The question here is which of 12 films with (10-10) faces has a maximum atomic spin moment of 1.825 μB, within 0.100 μB. The maximum atomic spin moment is calculated with LDA in SIESTA 5.4.2, one candidate at a time. Before these calculations, the structures had been relaxed with PBE. Earlier calculations give the density of states near the Fermi level for every candidate, as follows:

```
candidate        crystal structure                    film  DOS within 0.2 eV of the Fermi level (states/eV per atom)
Ta4V2C3(10-10)                   –   8 Å, V at the surface                                                      0.833
MnFeTe2(10-10)               P-3m1                  14.4 Å                                                      0.938
Fe2Si(10-10)                 P-3m1                  13.6 Å                                                      0.775
CoAg(10-10)                   R-3m                   6.3 Å                                                      1.295
FeGe(10-10)                 P6/mmm                  14.3 Å                                                      0.770
MnZnTe2(10-10)               P-3m1                  10.7 Å                                                      0.440
NiPd5(10-10)                 P-3m1                   9.6 Å                                                      2.026
FeTe(10-10)              NiAs type                   7.1 Å                                                      1.473
MnTe(10-10)              NiAs type                   3.7 Å                                                      0.861
Ti2Nb4C3(10-10)                  –  8 Å, Ti at the surface                                                      0.993
FeNi(10-10)                   R-3m                   5.1 Å                                                      1.148
CrSb(10-10)              NiAs type                   7.0 Å                                                      0.511
```

In earlier results for films with (10-10) faces, the ones with a higher density of states near the Fermi level were mostly the ones whose maximum atomic spin moment was smaller, and that guided the order of the search. First came MnTe(10-10). Its maximum atomic spin moment came out at 4.127 μB. That is too high, so the next candidate has a higher density of states near the Fermi level: CoAg(10-10), with 1.295 states/eV per atom. It gave 1.847 μB. Since that is close enough to 1.825 μB, this crystal is the one the search was meant to find, and the search ends after two runs.